Problem: at which shear strain between [001] and [110] does the maximum zone-centre phonon frequency without LO shift of AlNi (CsCl type) reach 327.6 cm⁻¹, to within 2.0 cm⁻¹? We answer this with r2SCAN calculations in VASP 6.6.1. Keep in mind that calculations are available only at 0, +2.25, +4.5 and +6.75 %, so the answer has to be one of these settings.

We start at +6.75 % and obtain 360.7 cm⁻¹. Result of the first run, at an extreme setting: too high. Settings on one side are therefore excluded, and +4.5 % is run next. It gives 343.9 cm⁻¹. A linear estimate from the last two points puts the target near +2.3 %. We take the closest setting, +2.25 %, and obtain 327.6 cm⁻¹. This is within the tolerance, so the search stops here.